The aim was to find the strain along [0001] under uniaxial stress at which the band gap of LiSbTe2 (P-3m1) reached 0.933 eV, within 0.009 eV. Calculations with HSE06@PBE in GPAW were used. Before these calculations, the structures were relaxed with PBEsol. Runs were possible only at -3, -2, -1 and 0 %.

At 0 %, the first run gave 0.960 eV.

An initial value above the target, obtained at the limit of the range, left settings on only one side to try. Next was -1 %: 0.917 eV. The search ended without a match. Neighbouring settings -1 % and 0 % bracketed 0.933 eV, yet both missed the tolerance. -1 % came nearest with 0.917 eV, and a straight line between the two results crossed the target near -0.6 %.